Finding the strain along [0001] under uniaxial stress that gives GaAlN2 (P3m1) a chosen density

The aim here is a density of 4.688 g/cm³ for GaAlN2 (P3m1), to within 0.008 g/cm³, by adjusting the strain along [0001] under uniaxial stress. Each trial is a calculation with MACE-MPA-0+D3(BJ) in MACE 0.3.16. It helps to keep in mind that the calculations cover just -2.4, -1.2, 0, +1.2 and +2.4 %, and nothing beyond these settings.

The search opens at 0 %, with a result of 4.726 g/cm³.

The value so far is too high. Since stretching a crystal usually lowers its density, the next setting to try is +1.2 %, on the side this points to. It gives 4.688 g/cm³.

The value now falls within the accepted range around the target, so the search is complete after two runs.